Target: a mean nearest-neighbour distance of 2.0528 Å for VMoN2 (P-3m1), within 0.0030 Å. Setting varied: biaxial strain in the (0001) plane. Method: PBEsol in the unnamed code. Values are available at -3, -1.5, 0, +1.5 and +3 %. Other settings have no entries.

We start at 0 %. This gives 2.0789 Å.

The value so far is too high. Since stretching a crystal usually moves its atoms apart, the next run uses -1.5 %. It gives 2.0664 Å.

Drawing a straight line through the last two results puts the target near -3.1 %. The closest setting we can use is -3 %. The result is 2.0541 Å.

The run at -3 % gives 2.0541 Å and meets the target of 2.0528 Å. It took three runs in all.

The table below lists all runs described above, in the order they were made.

| strain (%) | mean nearest-neighbour distance (Å) |
|---|---|
| 0 | 2.0789 |
| -1.5 | 2.0664 |
| -3 | 2.0541 |